# Screening crystals of four elements by maximum zone-centre phonon frequency without LO shift

We search 11 crystals of four elements for a maximum zone-centre phonon frequency without LO shift of 419.9 cm⁻¹, within 20.0 cm⁻¹, using SevenNet-l3i5 calculations in SevenNet 0.13.0, one candidate after another. The table below lists the volume per atom of every candidate, taken from earlier calculations.

| candidate | volume per atom (Å³) |
|---|---|
| LaScAl2O6 (Fm-3m) | 10.4 |
| MgZnCdTe3 (P3m1) | 33.5 |
| Ba3TiSn2O9 (P-3m1) | 14.1 |
| AlCoCuIr (I-4m2) | 12.7 |
| HfGeSn2O8 (Pm) | 13.4 |
| Nb2CrCN2 (Immm) | 10.4 |
| AlGa4AsP4 (R3m) | 21.3 |
| MgCu2SiO4 (P-3m1) | 10.9 |
| TaReSi2Pb2 (C2/m) | 18.2 |
| CaNb2PbO6 (P4mm) | 13.5 |
| MgAlInO4 (R3m) | 11.5 |

To pick the next candidate, we use a trend seen in earlier results for crystals of four elements: a larger volume per atom mostly comes with a lower maximum zone-centre phonon frequency without LO shift.

Starting with MgZnCdTe3, the result is 242.5 cm⁻¹. With the value below the target, AlGa4AsP4 is chosen for its smaller volume per atom of 21.3 Å³. It yields 407.5 cm⁻¹. Since the result lies within the tolerance, the search is over and this crystal is the one sought.